We look for a crystal among 14 crystals of space group Cmmm that contain molybdenum whose Fermi velocity is 4.64 ×10⁵ m/s, to within 0.20 ×10⁵ m/s. Each candidate is calculated separately with PBE, using FLEUR. The crystal structures had been relaxed with PBEsol before these calculations.

Before the search, the mean atomic mass of each candidate is available. The values are these:

| candidate | mean atomic mass (u) |
|---|---|
| WMo | 140 |
| AlMo | 61 |
| TiMo | 72 |
| AgMo3 | 99 |
| TaCo2Mo | 99 |
| NbMo | 94 |
| TiCo2Mo | 65 |
| TiMo3 | 84 |
| TaMo3 | 117 |
| Co2WMo | 99 |
| MnMo | 75 |
| TiNbMo2 | 83 |
| TaMo | 138 |
| NbCo2Mo | 77 |

For crystals of space group Cmmm that contain molybdenum, earlier results indicate that the Fermi velocity is mostly higher when the mean atomic mass is higher. The next candidate is chosen with this in mind. For MnMo, the first candidate, the Fermi velocity is 4.38 ×10⁵ m/s. We are below the target and go to a higher mean atomic mass: the calculation for NbCo2Mo, with a mean atomic mass of 77 u, yields 4.11 ×10⁵ m/s. Against expectation, the value for NbCo2Mo moved away from the target. We keep in mind that the mean atomic mass is only a rough guide and carry on. Since we are below the target, we move to a higher mean atomic mass. TiMo3, at 84 u, gives 4.56 ×10⁵ m/s. This crystal is therefore the one we were looking for, and the search ends after three runs.